This search goes through 12 crystals of three elements looking for an effective hole mass of 1.378 mₑ (tolerance 0.090 mₑ). Each candidate is calculated on its own, using PBEsol in Quantum ESPRESSO.

The table below gives the minimum direct gap of each candidate, taken from earlier calculations.

```
candidate                  minimum direct gap (eV)
TiSi2O6 (C2)                                  4.39
Cd7Se6S (Imm2)                                0.48
Si2N2O (Cmc2_1)                               4.95
Sc3AlN4 (Imm2)                                1.80
BPS4 (I-4)                                    2.28
BaTiO3 (cubic perovskite)                     1.89
CrMoO6 (Amm2)                                 2.06
SrIn2Se4 (Cccm)                               1.75
NaInSe2 (R-3m)                                1.23
AlGa2Sb3 (Imm2)                               0.45
Al4AsP3 (P-4m2)                               1.35
NbVO5 (Pm)                                    1.41
```

Earlier results for crystals of three elements show that those with a larger minimum direct gap mostly have a larger effective hole mass, which helps pick the next candidate.

1. First candidate: TiSi2O6, with an effective hole mass of 2.745 mₑ.
2. Too high, so we chose CrMoO6, with a smaller minimum direct gap of 2.06 eV. It gives 1.483 mₑ.
3. Going by a linear estimate, the target sits at a minimum direct gap of about 1.87 eV. We ran BaTiO3 (1.89 eV), the closest left, and got 1.129 mₑ.

After three runs, the search ends without a suitable crystal. By the guiding rule and what we've computed, its minimum direct gap should lie between 1.89 eV and 2.06 eV. No untried candidate does. The best we got was 1.483 mₑ, for CrMoO6.